The question is which biaxial strain in the (001) plane gives Sc3In2N5 (I4/mmm) a density of 5.986 g/cm³, to within 0.010 g/cm³. I answered it with PBE calculations in CP2K 2026.2. Runs are only available at -3, -2, -1 and 0 %.

A first run at −2 % gives 6.051 g/cm³. The value is too high, and since stretching a crystal usually lowers its density, the next run uses −1 %. It gives 5.981 g/cm³. That meets the target of 5.986 g/cm³ within the tolerance, so no further runs are needed.